We look for the share of Pt replaced by Pd that brings the density of states near the Fermi level of YbPt5 (P6/mmm) to 2.59 states/eV per atom (tolerance 0.02 states/eV per atom), calculating with PBEsol in FLEUR. Relaxation of the structures was done separately, with r2SCAN. Only a fixed set of settings can be run here: 0, 20, 60, 80 and 100 %.

At 20 %, the result is 2.74 states/eV per atom. The value is above the target. To see which way the setting acts, we try 0 % and get 2.60 states/eV per atom. That is within the tolerance, so the search stops here.